LDA calculations in VASP, one candidate at a time, are used to find which of 10 crystals of space group Pmmm has a formation energy of −0.492 eV/atom to within 0.060 eV/atom.

Already available for all candidates is the mean atomic mass:

```
candidate    mean atomic mass (u)
RbPbIBrCl                  106.98
LiCdAu2Pd4                 117.37
Ta3AgPtW3                  174.66
Ta5Nb                      166.28
Ta3Nb5                     125.92
IrRuWMo                    143.27
TiNbSi2                     49.24
Li5MoAsPN                   27.84
SrHfMn2Ga10                 76.66
YAl3N4                      28.23
```

Among crystals of space group Pmmm, a higher mean atomic mass has mostly gone with a higher formation energy in earlier results. The search uses this to pick candidates.

1. Starting with Ta3AgPtW3: 0.050 eV/atom.
2. Too high. Ta3Nb5, whose mean atomic mass is 125.92 u, is lower in mean atomic mass and gives −0.004 eV/atom.
3. The result is too high. Moving to a lower mean atomic mass, SrHfMn2Ga10 at 76.66 u gives −0.241 eV/atom.
4. Too high, so a crystal with a lower mean atomic mass is next: TiNbSi2 (mean atomic mass 49.24 u). It gives −0.515 eV/atom.

This crystal matches the target within the tolerance, which ends the search after four runs.